### Finding a crystal with a given effective electron mass among crystals that contain silver

In this example we search among 12 crystals that contain silver. The goal is an effective electron mass of 0.539 mₑ, within 0.040 mₑ. We run PBEsol calculations in VASP, one candidate after another. The next table shows one known value per candidate. It is the band gap, taken from earlier calculations.

| candidate | structure | band gap (eV) |
|---|---|---|
| Zn2GaAgS4 | Pmn2_1 | 1.585 |
| ZnAg2SiTe4 | I-4 | 0.590 |
| Li3AgCl4 | R-3m | 3.159 |
| AlAgW2O8 | C2/c | 1.745 |
| LaTa2AgO7 | I-4m2 | 1.148 |
| LiAgH2O2 | Pma2 | 1.629 |
| Li3AgH4 | R-3m | 1.068 |
| CsKInAgCl6 | P4_2/mmc | 0.762 |
| Mg2AlAgS4 | I-42m | 2.341 |
| AgBi2S3Cl | P2_1/m | 0.558 |
| BeAg2SnS4 | I-4 | 0.868 |
| GaAgSeS | I2_12_12_1 | 0.637 |

Here is a useful pattern from earlier results. Among crystals that contain silver, the effective electron mass is mostly larger when the band gap is larger. This guides the search.

We start with BeAg2SnS4. The calculation gives 0.159 mₑ. The target is higher than this. We move to a crystal with a larger band gap. That is LaTa2AgO7, at 1.148 eV. The result is 0.496 mₑ. This result is too low. So we pick a crystal with a larger band gap. We choose Zn2GaAgS4, whose band gap is 1.585 eV. It gives 0.158 mₑ. The result for Zn2GaAgS4 is a surprise. It lies further from the target, although the band gap suggested otherwise. The band gap is not the only factor. The search continues. We are below the target. We pick a crystal with a larger band gap. That is Mg2AlAgS4, with 2.341 eV, and it gives 0.233 mₑ. This falls short of the target. Next we look for a larger band gap. We take Li3AgCl4, whose band gap is 3.159 eV. It yields 0.556 mₑ. That is a match. The crystal meets the target of 0.539 mₑ, and the search ends after five runs.